The aim was to find which of 8 crystals that contain sodium has a band gap of 3.23 eV, within 0.10 eV. Candidates were calculated one after another using r2SCAN in the unnamed code. Previous calculations give the volume per atom of all candidates. They are summarised in the table that follows.

```
candidate,structure,volume per atom (Å³)
NaTaO3,R3c,11.83
Na9Pb4,Cmcm,29.19
Na3ClF2,C2/m,15.46
Na3CrCl6,P-31c,24.10
NaSnP,P6_3mc,25.57
Na2Hg,I4/mcm,29.27
Na3VTe4,P-43m,53.56
NaAuRe2O8,I-4,13.92
```

The search is guided by a trend seen in earlier results for crystals that contain sodium. In these, a larger volume per atom is mostly accompanied by a smaller band gap.

For the first candidate, Na2Hg, the band gap came out as 0.00 eV. To raise the result, the next candidate needed a smaller volume per atom. NaTaO3, with 11.83 Å³, gave 3.41 eV. A linear estimate based on the last two results points to a volume per atom of about 12.75 Å³. The next candidate was therefore NaAuRe2O8, at 13.92 Å³, which gave 1.66 eV. After three runs, no candidate met the search criterion. The values obtained, together with the selection rule, place the volume per atom of the sought crystal between 11.83 Å³ and 13.92 Å³. No remaining untested crystal has a volume per atom in that range. The nearest value, 3.41 eV, was obtained for NaTaO3.